**Finding a target band gap among crystals of space group Fd-3m**

Among 9 crystals of space group Fd-3m, we look for a band gap of 3.246 eV, to within 0.100 eV, running MS2 in VASP 6.6.1 for one candidate after another. Relaxation of the structures had been done with PBEsol ahead of these runs. Listed below: the known mean atomic mass of all candidates.

| candidate | mean atomic mass (u) |
|---|---|
| CdPbTe2 | 143.70 |
| Sc2Ti2O7 | 27.06 |
| Yb2Ti2O7 | 50.35 |
| Sc2Sn2O7 | 39.94 |
| Pb2SeS | 131.36 |
| Ge3N4 | 39.13 |
| LiGaO2 | 27.17 |
| Lu2Ti2O7 | 50.70 |
| La2Ti2O7 | 44.14 |

Guiding the choice is a trend from earlier results for crystals of space group Fd-3m: those with a higher mean atomic mass mostly have a smaller band gap.

Starting with Lu2Ti2O7 gives 2.966 eV. Too low. Turning to a lower mean atomic mass, the next candidate is Sc2Sn2O7 (39.94 u), which gives 3.180 eV. The search ends here, after two runs: this crystal meets the target, 3.246 eV.